Crystals that contain zinc screened by Debye temperature

This search looked for a crystal among 11 crystals that contain zinc whose Debye temperature came to 446.08 K within 10.00 K, calculating each candidate in turn with SevenNet-0 in SevenNet. Each candidate was listed with its mean atomic mass, which was known beforehand.

```
candidate	structure	mean atomic mass (u)
ZnGeAs2	I-42d	72
ZnCd3HgTe4Se	C222	119
ZnO	wurtzite	41
Zn2SnF6	P-62m	40
Mg2Zn3O5	R3m	32
MgZnSe2	R3m	62
Mg3Zn2CdS6	Pm	42
Mg4Zn4Se3S5	R3m	47
Zn4Se3S	P-43m	66
HfZn2SnO6	R3	52
ZnNiAg	P-62m	77
```

Earlier results for crystals that contain zinc had shown that those with a higher mean atomic mass mostly had a lower Debye temperature. This guided the choice of candidates.

First, Zn4Se3S was calculated, giving 260.88 K.

The value lay below the target. Mg2Zn3O5, with a lower mean atomic mass of 32 u, was calculated next and gave 441.83 K.

This was the crystal that had been looked for, and the search ended.